**Adjustment of thickness of a film with (010) faces to reach a target electron affinity in Mg2ZnHgSe4 (Cm)**

Calculations with PBEsol in SIESTA are used to find the thickness of a film with (010) faces at which the electron affinity of Mg2ZnHgSe4 (Cm) comes to 3.6 eV, to within 0.1 eV. Calculations are available only at 4.2, 6.3, 8.4 and 10.5 Å.

The search begins at 8.4 Å, where the result is 3.9 eV. Since the result exceeds the target and the direction of the dependence is not yet known, a further run follows at 6.3 Å. The result there is 3.6 eV. This is within the tolerance of the target, and the search ends here.